# Adjusting share of P replaced by As to reach a chosen lattice parameter b in Al2In2SbP3 (Amm2)

The aim of this search is to find the share of P replaced by As at which the lattice parameter b of Al2In2SbP3 (Amm2) reaches 8.47 Å, within 0.01 Å. Each setting is checked by a calculation with r2SCAN in VASP. Calculations are limited to a fixed set of settings, namely 0, 33.3, 66.7 and 100 %.

Starting at 33.3 %, the workflow obtains 8.33 Å. The value lies below the target. Since one run alone does not reveal the direction, a second run is made at 0 %, which gives 8.24 Å. A straight line through the last two runs reaches the target at about 85 %. The nearest available setting is 100 %, which gives 8.47 Å. Since the result falls inside the tolerance, the search is complete after three runs.